We look for the biaxial strain in the (0001) plane that gives WMoSe4 (P-6m2) a minimum direct gap of 1.81 eV, within 0.01 eV. Each run is an HSE06@PBE calculation in GPAW 26.7.0. A separate method, PBE+D3(BJ), was used earlier to relax the crystal structures. Runs were possible at a fixed set of settings only. These were -0.75, 0, +0.75 and +1.5 %.

The first run is at 0 %. It gives 1.97 eV. The result is above the target. We need a second point to learn the direction. At -0.75 %, we get 2.06 eV. Draw a straight line through the last two points. It reaches the target near +1.33 %. At +1.5 %, the nearest option, the result is 1.80 eV. The target is reached, and the search ends after three runs.